This part looks for a crystal among 11 crystals of space group R3m that contain sulfur whose minimum direct gap is 0.60 eV, with a tolerance of 0.07 eV. Candidates are calculated one after the other with PW91, using SIESTA. Earlier calculations give the volume per atom for every candidate, as shown in the following table.

\begin{tabular}{lr}
\hline
candidate & volume per atom (Å³) \\
\hline
Zn4HgS5 & 21.649 \\
MgZn4S5 & 21.071 \\
MgCd4SeS4 & 26.301 \\
Mg5Zn3S8 & 17.777 \\
CdZnS2 & 23.254 \\
Mg2SeS & 25.453 \\
MgZn4SeS4 & 21.752 \\
Mg4CdS5 & 24.037 \\
Cd5SeS4 & 26.290 \\
Mg3Cd2TeS4 & 26.451 \\
Cd7SeS6 & 26.823 \\
\hline
\end{tabular}

Earlier results for crystals of space group R3m that contain sulfur show that those with a larger volume per atom mostly have a lower value of the minimum direct gap. This was used to guide the choice of candidates. Mg3Cd2TeS4 is calculated first, with a result of 0.42 eV. This is too low, so the next candidate has a smaller volume per atom: Mg2SeS, with 25.453 Å³. It gives 2.65 eV. A linear estimate points to a volume per atom of about 26.370 Å³. Among the remaining crystals, MgCd4SeS4 is closest (26.301 Å³). For it, 0.95 eV is found. Since no untried candidate has a volume per atom between 26.301 Å³ and 26.451 Å³, which is where the results and the search rule place the wanted crystal, the search ends without a result. Mg3Cd2TeS4 came closest, with 0.42 eV.